This search covers 14 crystals of space group C2. The target is a formation energy of -2.70 eV/atom, within 0.10 eV/atom. SevenNet-l3i5 calculations in SevenNet are run for one candidate at a time.

Earlier calculations give the mean nearest-neighbour distance for every candidate. The following table lists them.

| candidate | mean nearest-neighbour distance (Å) |
|---|---|
| Zn4SiGe3As8 | 2.4280 |
| Zn2CuO3 | 1.9793 |
| HfSi2Ge2Sn3O16 | 1.7963 |
| LuYTa2O8 | 1.9735 |
| Al2GaInSb2As2 | 2.5828 |
| HfSi3O8 | 1.6535 |
| Zn2SnO3 | 2.0193 |
| Si3SnO8 | 1.6564 |
| AlInHgSe2O2 | 2.1217 |
| SiGeS2O2 | 1.8646 |
| CdAu3P6 | 2.3025 |
| In3Cu5O4 | 1.9654 |
| ZrSi5Ge6 | 2.4305 |
| YSc4InN6 | 2.2656 |

The choice of candidates follows a trend seen in earlier results for crystals of space group C2. In these, a larger mean nearest-neighbour distance usually comes with a higher formation energy.

The first candidate is SiGeS2O2. Its formation energy comes out as -1.28 eV/atom.

This is too high. A crystal with a smaller mean nearest-neighbour distance is next: HfSi3O8, with 1.6535 Å. It gives -2.91 eV/atom.

The target is estimated at a mean nearest-neighbour distance of about 1.6807 Å by a straight line through the last two points, and Si3SnO8, with 1.6564 Å, is the closest remaining choice. It gives -2.41 eV/atom.

After three runs, the screening stops without a suitable crystal. The wanted mean nearest-neighbour distance should lie between 1.6535 Å and 1.6564 Å, given the results and the rule that guided the search. No candidate left to try falls inside this window. The nearest value came from HfSi3O8, with -2.91 eV/atom.